Which biaxial strain in the (001) plane gives HgH4C4N2Cl2 (C2/m) a strain normal to the plane of 0.864 %, within 0.100 %? Calculations with PBE+D3(BJ), carried out in SIESTA, settle this. Runs can be carried out at -1.6, -0.8, +0.8 and +1.6 %, and at no other setting.

The initial run is made at +1.6 % and gives −0.897 %. The value so far is too low. It is known that a crystal that is stretched in a plane usually gets thinner across it. The next run therefore uses −0.8 %, which gives 0.813 %. This lies within the tolerance of the target, and the search ends.